Which of the sheets that contain iodine reaches a given band gap

Which of 8 sheets that contain iodine has a band gap of 1.06 eV, within 0.10 eV? This is answered by calculating the band gap of one candidate at a time, with PBEsol in VASP. Earlier calculations give the mean nearest-neighbour distance for every candidate, as shown in the following table.

\begin{tabular}{lr}
\hline
candidate & mean nearest-neighbour distance (Å) \\
\hline
KI & 3.459 \\
FeICl & 2.564 \\
TlI & 3.243 \\
Bi2I3BrCl2 & 2.865 \\
ZnSnI6 & 2.818 \\
CoPd5I2 & 2.677 \\
TaNbSe2S2I4 & 2.533 \\
IrAsI & 2.545 \\
\hline
\end{tabular}

Earlier results for sheets that contain iodine show that those with a larger mean nearest-neighbour distance mostly have a larger band gap. This guides the choice of candidates. For the first candidate, CoPd5I2, the calculation gives 0.00 eV. Too low, so the next choice is Bi2I3BrCl2, whose mean nearest-neighbour distance is larger (2.865 Å). The result is 2.69 eV. By a linear estimate from the last two results, the target corresponds to a mean nearest-neighbour distance near 2.751 Å. The closest remaining candidate is ZnSnI6 (2.818 Å), which yields 0.91 eV. The search ends here without a match. Judging by the results so far and by the rule that guided the search, the wanted crystal should have a mean nearest-neighbour distance between 2.818 Å and 2.865 Å, but none of the untried candidates lies in that range. The closest result was that of ZnSnI6, at 0.91 eV.